This part of the data set looks for a crystal among 15 crystals that contain titanium whose formation energy is −3.13 eV/atom, to within 0.10 eV/atom. Candidates are calculated one after the other with PBEsol in the unnamed code.

Earlier calculations supply the volume per atom of the candidates, and the table below gathers these values.

```
candidate     structure  volume per atom (Å³)
Ti3MoN4           P-6m2                   9.6
HfTiN2             R-3m                  10.4
Ti2Al5Cu2Rh5       P4mm                  13.4
Ti3CrN4           P-6m2                   9.1
SrTi2PbO6        P4/mmm                  11.9
TiCr3Se6             R3                  18.6
Ti5Nb             P-62m                  16.9
Ti3Nb2Cr3N8          Pm                   9.3
Ti2NbAl5         P4/mmm                  15.7
Ti2AlO5            Cmcm                  10.7
SrTi3O6          P4/mmm                  11.3
TiNiSi2          Pmn2_1                  12.7
HfTiSiGe           Cmm2                  16.2
Mg2TiSnO6          Pmm2                  13.1
Ti2InW           P4/mmm                  17.0
```

Since earlier results for crystals that contain titanium show that those with a larger volume per atom mostly also have a higher formation energy, the volume per atom served as a guide in choosing the next candidate.

The search begins with Mg2TiSnO6, and the calculation gives −2.29 eV/atom.

Since the value lies above the target, the search moves to a smaller volume per atom and takes Ti2AlO5 (10.7 Å³), which yields −3.06 eV/atom.

That result matches the target of −3.13 eV/atom, so this crystal is the one that was sought.